Among 11 crystals that contain manganese, one with a Debye temperature of 460.00 K, within 10.00 K, was sought. The Debye temperature was calculated for one candidate at a time with UPET at the PET-OMat-S level.

For all candidates, the mean atomic mass was known beforehand. The values are given below.

| candidate | structure | mean atomic mass (u) |
|---|---|---|
| Mn2PdRh | P4/mmm | 79.8 |
| Mn2GaAgSe4 | I-42m | 75.4 |
| MnCo3 | Pmmm | 57.9 |
| MnNi6Pt | Fm-3m | 75.3 |
| MnFe4Co2Ni3 | P4mm | 57.2 |
| MnNiSb6 | C2/m | 105.5 |
| MnCo2Ni2 | R-3m | 58.0 |
| MnFeCo | P3m1 | 56.6 |
| NaMnO2 | C2/m | 27.5 |
| CaMnFeP2 | I-4m2 | 42.6 |
| MnCuPt | P3m1 | 104.5 |

In earlier results for crystals that contain manganese, candidates with a higher mean atomic mass mostly showed a lower Debye temperature. The search is directed accordingly. For MnFeCo, calculated first, the result was 555.89 K. A result above the target was obtained, so MnNi6Pt was selected, having a higher mean atomic mass of 75.3 u. The calculation gave 427.41 K. The value falls short of the target. Accordingly, MnCo2Ni2, whose mean atomic mass is lower at 58.0 u, was calculated next and yielded 493.64 K. The search was ended without a match. From the results obtained so far and the rule by which the search was guided, the mean atomic mass of the wanted crystal is expected to lie between 58.0 u and 75.3 u, but none of the untried candidates falls in that interval. The closest result was obtained for MnNi6Pt, with 427.41 K.